### Search among crystals that contain nitrogen for a given density

Among 8 crystals that contain nitrogen, the search looks for a density of 3.5 g/cm³, within 0.3 g/cm³. Each candidate is calculated in turn with PBEsol in VASP 6.6.1.

The table gives the known mean atomic mass for every candidate.

| candidate | structure | mean atomic mass (u) |
|---|---|---|
| FeWN2 | P6_3/mmc | 66.9 |
| Al2In3P4N | R3m | 53.6 |
| TaNbN2 | P-3m1 | 75.5 |
| Zr2HfRuN2 | Amm2 | 81.7 |
| AlBN2 | C2 | 16.5 |
| Al2Ga2InN5 | Cm | 37.8 |
| Ga5In3N8 | P3m1 | 50.3 |
| Hf3Nb2N5 | C2/m | 79.1 |

The choice is guided by earlier results for crystals that contain nitrogen: where the mean atomic mass is higher, the density is mostly higher as well.

First: FeWN2, with a density of 12.0 g/cm³.

Too high. Next comes AlBN2, with a lower mean atomic mass of 16.5 u, giving 3.1 g/cm³.

That is too low, so a crystal with a higher mean atomic mass is next: Al2Ga2InN5, at 37.8 u. It gives 5.4 g/cm³.

No match found. The expected mean atomic mass runs from 16.5 u to 37.8 u, based on the results so far and the search rule. No untried candidate lies in this interval. The nearest result was that of AlBN2, at 3.1 g/cm³.